The target was a volume per atom of 12.428 Å³, within 0.010 Å³, for SrCaZrTiO6 (P-42c), to be reached by choosing the strain along [001] under uniaxial stress. The calculations were done with r2SCAN+D3(BJ)-ATM in the unnamed plane-wave code. The settings open to the runs were limited to -1, 0, +1 and +2 %.

The first calculation was done at 0 % and gave 12.453 Å³. The last value was too high. The next setting, -1 %, was taken from the side indicated by the fact that stretching a crystal usually gives it more volume, and the run gave 12.402 Å³. No setting met the target. The target of 12.428 Å³ lay between the results for the neighbouring settings -1 % and 0 %, but neither result was within the tolerance. The closest was 0 %, with 12.453 Å³. A straight line between the two results reaches the target at about -0.5 %.